**Tuning the volume per atom of ZrTaGe2 (Pmm2) by pressure**

Calculations with LDA, done in GPAW 26.7.0, are used to find the pressure at which the volume per atom of ZrTaGe2 (Pmm2) comes to 16.74 Å³, within a tolerance of 0.05 Å³. For reference, the available settings are 0, 2.5, 5 and 10 GPa, and no others.

A first run is made at 10 GPa. The result is 16.26 Å³. A value that is too low calls for a change of setting, and pressure lowers the volume per atom. The next choice is 5 GPa, with a result of 16.71 Å³. This falls within the tolerance, so the search is complete.